Which of 9 crystals of space group Imma has a mean nearest-neighbour distance of 2.08 Å, within 0.04 Å? Candidates are calculated one at a time with LDA using VASP. Below is the mean atomic mass of each candidate, known before the search.

<table>
<tr><th>candidate</th><th>mean atomic mass (u)</th></tr>
<tr><td>MgSn2O4</td><td>46.53</td></tr>
<tr><td>GeSnTe2</td><td>111.63</td></tr>
<tr><td>BaSrO2</td><td>64.24</td></tr>
<tr><td>MgSi2O4</td><td>20.64</td></tr>
<tr><td>MgZnO2</td><td>30.42</td></tr>
<tr><td>MgGe2O4</td><td>33.37</td></tr>
<tr><td>RbVFeO6</td><td>32.03</td></tr>
<tr><td>PdPt</td><td>150.75</td></tr>
<tr><td>LiAlH2CO5</td><td>12.79</td></tr>
</table>

Earlier results for crystals of space group Imma show a trend. Those with a higher mean atomic mass mostly have a larger mean nearest-neighbour distance. This trend guides the choice of candidates.

The search starts with GeSnTe2. The result is 3.00 Å. This is too high. So a crystal with a lower mean atomic mass is next: MgZnO2, with 30.42 u. It gives 2.09 Å. This matches the target of 2.08 Å within the tolerance. The search ends with this crystal.